# A target formation energy among crystals of space group P1

The aim of this search is to find which of 13 crystals of space group P1 has a formation energy of -1.1721 eV/atom, within 0.0900 eV/atom. The formation energy is calculated with PBEsol in VASP 6.6.1 for one candidate at a time.

For all candidates the mean atomic mass is available in advance, as shown below.

| candidate | mean atomic mass (u) |
|---|---|
| Ni2PtRuSi2Ge2 | 76.9 |
| Zn2Si2SbAsP2 | 55.7 |
| In2SbAs | 106.6 |
| NaLi7HfO6 | 23.1 |
| Te5Se | 119.5 |
| MgGeSbAs | 73.4 |
| ScAl4GaIn2O12 | 32.2 |
| PdPt3Te7Se | 138.7 |
| Al3GaTe2Se2S2 | 62.8 |
| Zn4Cd6TeSe3S6 | 74.6 |
| Mg3ZnCl8 | 35.2 |
| HfSnSe2S2 | 86.5 |
| SiGeN2O | 28.9 |

The choice was guided by a trend seen in earlier results for crystals of space group P1, namely that a higher mean atomic mass mostly comes with a higher formation energy. Starting with HfSnSe2S2, the calculated formation energy is -0.7969 eV/atom. With the result too high, MgGeSbAs is chosen next for its lower mean atomic mass of 73.4 u. It gives -0.0626 eV/atom. For MgGeSbAs, the value moved away from the target rather than towards it. The mean atomic mass therefore does not determine the outcome on its own, and the search goes on. With the result too high, SiGeN2O is chosen next for its lower mean atomic mass of 28.9 u. It gives -1.2156 eV/atom. This value meets the target within the tolerance, so this crystal is the one being looked for.